Question: which of 9 crystals that contain silver has an elastic constant C11 of 36.76 GPa, within 4.00 GPa? Elastic constant C11 was calculated one candidate at a time with PW91 in SIESTA 5.4.2. Earlier calculations give the following volumes per atom for the candidates:

\begin{tabular}{lr}
\hline
candidate & volume per atom (Å³) \\
\hline
MgAg (CsCl type) & 18.363 \\
LiAg (CsCl type) & 15.688 \\
LaAg (CsCl type) & 27.298 \\
KAgCl2 (P-3m1) & 26.483 \\
RbAgCl2 (P-3m1) & 28.298 \\
TaAg3 (Cu3Au type) & 17.957 \\
LiLaAg2 (P4/mmm) & 23.134 \\
AgPt3 (Cu3Au type) & 16.037 \\
ZnAg (CsCl type) & 15.831 \\
\hline
\end{tabular}

The choice is guided by earlier results for crystals that contain silver, where a larger volume per atom mostly came with a lower elastic constant C11. The first run, for ZnAg, gives 104.90 GPa. Above target, so the next candidate has a larger volume per atom: LiLaAg2 at 23.134 Å³. It gives 83.91 GPa. Since the value is too high, a larger volume per atom is needed. LaAg, with 27.298 Å³, gives 57.03 GPa. The result is too high. RbAgCl2, whose volume per atom is 28.298 Å³ and so larger, gives 35.65 GPa. This crystal meets the target within the tolerance. Total: four runs.